Which of 12 crystals of three elements has a minimum direct gap of 4.025 eV, within 0.200 eV? The minimum direct gap is computed one candidate at a time with HISS in the unnamed code. Relaxation was done separately, with HSE06.

Known mean atomic mass of each candidate:

| candidate | mean atomic mass (u) |
|---|---|
| SrB2C2 (I4/mcm) | 27 |
| MgNiO3 (R-3) | 26 |
| MgHgTe2 (I-42d) | 120 |
| CdSiN2 (Pna2_1) | 42 |
| PbZrO3 (Imma) | 69 |
| MgTiO3 (R3c) | 24 |
| Ga2GeTe (I-42d) | 85 |
| SrMg2As2 (P-3m1) | 57 |
| CaMoO4 (I4_1/a) | 33 |
| GaBiO3 (Pcca) | 65 |
| Ca2Ge3O8 (C2/m) | 33 |
| Bi2SO2 (Pnnm) | 96 |

For crystals of three elements, previous calculations show mean atomic mass and minimum direct gap mostly moving in opposite directions: a higher mean atomic mass, a smaller minimum direct gap. The choice follows from that.

Bi2SO2 goes first and gives a minimum direct gap of 2.502 eV. As the value fell short of the target, PbZrO3, whose mean atomic mass is lower at 69 u, was calculated next and gave 3.809 eV. By a linear estimate the target needs a mean atomic mass of about 65 u. I ran GaBiO3 (65 u), the nearest remaining, and got 3.779 eV. The result of GaBiO3 moved away from the target, so the mean atomic mass is only part of the picture. As the value fell short of the target, SrMg2As2, whose mean atomic mass is lower at 57 u, was calculated next and gave 2.734 eV. SrMg2As2 breaks the rule of thumb and moves away from the target. The mean atomic mass isn't everything. As the value fell short of the target, CaMoO4, whose mean atomic mass is lower at 33 u, was calculated next and gave 5.795 eV. A linear estimate from the last two points gives a mean atomic mass of about 47 u. CdSiN2 (42 u) is nearest and gives 4.136 eV. So this one matches 4.025 eV, and the search ends here.